### Matching a wanted electron affinity among films with (100) faces that contain fluorine

Here the question is which crystal among 14 films with (100) faces that contain fluorine reaches an electron affinity of 3.24 eV, within 0.20 eV. We calculate the electron affinity candidate by candidate with PBEsol in Quantum ESPRESSO 7.5.

The table below lists the mean nearest-neighbour distance of every candidate, taken from earlier calculations.

| candidate | crystal structure | film | mean nearest-neighbour distance (Å) |
|---|---|---|---|
| NaMgF3(100) | Pnma | 5.5 Å | 1.9891 |
| YOF(100) | P4/nmm | 5.7 Å | 2.2252 |
| Al4N3F3(100) | C2 | 16.2 Å | 1.8610 |
| PdF4(100) | I4_1md | 6.6 Å | 1.8950 |
| BaIF(100) | P4/nmm | 11.5 Å | 2.8831 |
| LaTeF(100) | P4/nmm | 10.6 Å | 2.6524 |
| Cs2IF(100) | P4/mbm | 13.1 Å | 3.0448 |
| Ba2Mn2Se2OF2(100) | I4/mmm | 4.2 Å | 2.4047 |
| CaCdF4(100) | C2/m | 12.5 Å | 2.3208 |
| BaLiTeF(100) | P4/nmm | 8.9 Å | 2.6066 |
| CoF2(100) | rutile | 4.6 Å | 1.9477 |
| AlFeF5(100) | Immm | 7.2 Å | 1.8044 |
| YTeF(100) | P4/nmm | 12.2 Å | 2.5205 |
| SrZnNF(100) | P4/nmm | 5.5 Å | 2.1486 |

Among films with (100) faces that contain fluorine, earlier results show that the electron affinity is mostly smaller when the mean nearest-neighbour distance is larger, which gives us a sensible order in which to test the candidates.

The calculation for YTeF(100), our first candidate, yields 3.70 eV.

Since we are above the target, the next candidate should have a larger mean nearest-neighbour distance. We choose LaTeF(100), whose mean nearest-neighbour distance is 2.6524 Å, and get 3.11 eV.

This matches the target of 3.24 eV, so the search stops after two runs.